The task: find, among 14 crystals that contain oxygen, one with an effective electron mass of 0.74 mₑ, to within 0.03 mₑ. Each candidate is calculated separately with PBE in GPAW 26.7.0. The structures used here come from an earlier relaxation with r2SCAN. Earlier calculations give the band gap of each candidate:

| candidate | structure | band gap (eV) |
|---|---|---|
| Hf2SiGeO8 | Cmm2 | 2.856 |
| CsKNb2O6 | P4/mmm | 1.440 |
| Cd2Sn3O8 | C2/m | 1.238 |
| Sr3HfPb2O9 | Cmmm | 0.772 |
| Hf2TiSnPb4O12 | I4mm | 2.370 |
| BaSrTi2O6 | I4mm | 1.861 |
| LiBrO3 | R3m | 3.821 |
| SiGeO4 | Imm2 | 4.382 |
| SrZrAl2O6 | P4/mmm | 1.764 |
| HfZnO3 | R3c | 3.629 |
| TiSiSnO6 | P1 | 3.514 |
| SrTiO3 | cubic perovskite | 1.897 |
| ZrAl2PbO6 | P4/mmm | 1.771 |
| P2O5 | Fdd2 | 5.651 |

Earlier results for crystals that contain oxygen show that a larger band gap mostly goes with a larger effective electron mass. This guides the choice.

1. For SrZrAl2O6, the first candidate, the effective electron mass is 0.62 mₑ.
2. Below the target. Next candidate: Hf2TiSnPb4O12, with a larger band gap of 2.370 eV. Result: 0.31 mₑ.
3. For Hf2TiSnPb4O12, the value moved the wrong way. The band gap alone does not decide the result. We continue. Since the result is too low, we choose a crystal with a larger band gap. This is SiGeO4, at 4.382 eV. Its result is 0.75 mₑ.

The target of 0.74 mₑ is met by SiGeO4, with 0.75 mₑ.